### Finding a crystal with a chosen electron affinity among films that contain zirconium

Candidates are calculated one after another until one has an electron affinity of 3.9 eV, within 0.1 eV. The pool holds 10 films that contain zirconium. The method is r2SCAN+D3(BJ)-ATM in the unnamed plane-wave code.

Earlier calculations provide the band gap for all candidates. The table gives them.

| candidate | crystal structure | film | band gap (eV) |
|---|---|---|---|
| ZrSiO4(001) | – | 13 Å, O at the surface | 4.6 |
| Zr5Si5Se4O16(001) | – | 13 Å, Se at the surface | 0.7 |
| ZrO2(110) | P2_1/c | 10.9 Å | 4.2 |
| BaZrO3(100) | I4/mcm | 6.0 Å | 4.1 |
| Li2MgZrO4(100) | I-4m2 | 4.2 Å | 4.4 |
| Ba2ZrO4(100) | I4/mmm | 6.3 Å | 2.8 |
| ZrSO(101) | P4/nmm | 9.3 Å | 1.6 |
| Sr2ZrTiO6(100) | I4/m | 8.3 Å | 3.4 |
| Zr2AuIrSn2(11-20) | R3m | 4.5 Å | 0.3 |
| Zr5Si5S4O16(001) | – | 13 Å, S at the surface | 1.7 |

Among films that contain zirconium, a larger band gap mostly goes with a smaller electron affinity. This rule comes from earlier results. It is used to pick the next candidate. First, ZrSiO4(001) is calculated. It gives 3.2 eV. A result that is too low calls for a smaller band gap. The candidate ZrO2(110) has 4.2 eV. It yields 1.9 eV. The calculation for ZrO2(110) did not bring the target closer. Clearly the band gap does not decide alone. The search continues. A result that is too low calls for a smaller band gap. The candidate ZrSO(101) has 1.6 eV. It yields 3.9 eV. This crystal is the one that was looked for.